## Ni3PdSi4 (Pm): biaxial strain in the (100) plane needed for a given mean nearest-neighbour distance

At which biaxial strain in the (100) plane does the mean nearest-neighbour distance of Ni3PdSi4 (Pm) reach 2.3281 Å, within 0.0009 Å? PBE calculations in VASP answer this. The answer is limited to the computed settings, which are -1, 0, +1 and +2 %.

First run: 0 %, giving 2.3222 Å. So far the value is too low. It is known that stretching a crystal usually moves its atoms apart. Accordingly +2 % is tried next and yields 2.3348 Å. The last two results, joined by a straight line, point to about +0.9 %. At +1 %, the nearest setting, the result is 2.3278 Å. The result lies within the tolerance, and the search stops here.